## Finding the biaxial strain in its plane that gives NbMoTe4 (single layer) a set film height

At which biaxial strain in its plane does the film height of NbMoTe4 (single layer) come to 3.662 Å, within 0.008 Å? We find out with PBEsol in GPAW. The runs exist for 0, +1, +2 and +4 %, and for no other settings.

The first run, at 0 %, gives 3.817 Å. The first run used a setting at one end of the range and gave a value that is too high. Only settings on one side remain. The next run therefore uses +2 %, which gives 3.749 Å. The linear estimate from the last two runs is about +4.6 %. The nearest setting we can use is +4 %. The result is 3.657 Å. We are within the tolerance now, and the search stops after three runs.